## Identification of a crystal with a specified density among crystals of space group I4mm

Which of 12 crystals of space group I4mm has a density of 7.2 g/cm³, within 0.3 g/cm³? Candidates were calculated one at a time using PBE in VASP. For all candidates, the mean atomic mass was available beforehand, as listed below.

```
candidate	mean atomic mass (u)
GaInSbN3	58.05
LaMgAlO4	36.31
CaLaAlO4	38.57
NbWO5	50.96
CaLaGaO4	44.67
SmPtSi3	85.94
YGaInN3	52.58
TiAlIr	89.02
Zr2Ta3C2N3	79.13
Al3NiRu	48.14
Mo2TeSO12	33.97
Pt6SbP	165.40
```

Among crystals of space group I4mm, earlier data showed mean atomic mass and density mostly rising together: a higher mean atomic mass usually meant a higher density. Candidates were picked accordingly.

A first calculation for Al3NiRu returned 6.0 g/cm³.

With the result too low, the search moved to a higher mean atomic mass: GaInSbN3 (58.05 u), which gave 7.1 g/cm³.

This crystal satisfied the criterion, and the search was closed.